Which of 12 indium-doped crystals that contain molybdenum has a change in volume per atom of 1.049 %, within 0.100 %? The change in volume per atom is calculated with PBEsol in VASP, one candidate at a time. For each candidate, the distance to the site's neighbours from previous calculations is given in the table below.

| candidate | crystal structure | defect | mean distance to neighbours (Å) |
|---|---|---|---|
| MoPb2 | P6_422 | In-doped, cell of 27 atoms | 3.23 |
| TlMo3Se3 | P6_3/m | In-doped, cell of 28 atoms | 3.46 |
| W2MoSi6 | Fmmm | In-doped, cell of 27 atoms | 2.70 |
| MoSiC2 | P-4m2 | In-doped, cell of 32 atoms | 2.22 |
| WMoN2 | P3m1 | In-doped, cell of 36 atoms | 2.37 |
| AlMoSi | P3_212 | In-doped, cell of 27 atoms | 2.74 |
| K2MoCl6 | Fm-3m | In-doped, cell of 36 atoms | 2.51 |
| TiMoN2 | P-6 | In-doped, cell of 36 atoms | 2.22 |
| MgMoN2 | P6_3/mmc | In-doped, cell of 32 atoms | 2.21 |
| Mo | bcc | In-doped, cell of 32 atoms | 2.80 |
| NbMoN2 | P-3m1 | In-doped, cell of 32 atoms | 2.32 |
| Al10WMo | P312 | In-doped, cell of 48 atoms | 2.85 |

As a guide, earlier data on indium-doped crystals that contain molybdenum show that the change in volume per atom is mostly smaller for those whose distance to the site's neighbours is larger. The first candidate is In-doped MgMoN2, with a calculated change in volume per atom of 2.607 %. With the result too high, the search turns to a larger distance to the site's neighbours. In-doped AlMoSi, with 2.74 Å, gives 1.788 %. A straight line through the last two results puts the target at a distance to the site's neighbours of about 3.22 Å. Of the remaining candidates, In-doped MoPb2 comes nearest (3.23 Å) and gives -0.886 %. From a straight line through the last two results, the target corresponds to a distance to the site's neighbours of about 2.88 Å. The nearest candidate left is In-doped Al10WMo, with 2.85 Å. It gives 1.070 %. This crystal therefore meets the criterion, and the search stops after four runs.